**The strain along [110] under uniaxial stress required for a set volume per atom in Mg2Al5 (I4/mmm)**

We seek the strain along [110] under uniaxial stress at which Mg2Al5 (I4/mmm) has a volume per atom of 17.754 Å³, to within 0.020 Å³. The volume per atom is calculated with PET-OMAD-S using UPET 0.3.1. Consider only -2.4, -1.2, 0, +1.2 and +2.4 %, since runs at any other setting are not possible here.

We begin at +1.2 % and obtain 17.710 Å³.

The current result is too low. It is known that stretching a crystal usually gives it more volume. The search therefore moves to +2.4 %, which gives 17.789 Å³.

The settings +1.2 % and +2.4 % are neighbours, and the target 17.754 Å³ lies between their results, but neither result is within the tolerance. The closer of the two is +2.4 %, with 17.789 Å³. Linear interpolation between the two results reaches the target at about +1.9 %.